### Dependence of the mean nearest-neighbour distance of LuSc2AlO6 (P-6m2) on pressure

This section determines the pressure at which the mean nearest-neighbour distance of LuSc2AlO6 (P-6m2) equals 1.9991 Å to within 0.0010 Å, using PET-MAD-S 1.6 calculations in UPET. The available runs are restricted to 0, 1.5, 3 and 6 GPa, and no intermediate settings can be computed.

The first run, at 0 GPa, gives 2.0068 Å.

The current value is too high. It is known that pressure usually brings the atoms closer together. The search therefore moves to 1.5 GPa, which yields 2.0016 Å.

Since the last step moved towards the target without reaching it, the setting is advanced further, to 3 GPa, where the value is 1.9965 Å.

No available setting meets the tolerance. The neighbouring settings 1.5 GPa and 3 GPa bracket the target of 1.9991 Å, and of these 1.5 GPa comes closest, with 2.0016 Å. Interpolating linearly between them gives an estimate of about 2.2 GPa.

All runs discussed in this section are summarised in the table below, in the order of execution.

```
pressure (GPa),mean nearest-neighbour distance (Å)
0,2.0068
1.5,2.0016
3,1.9965
```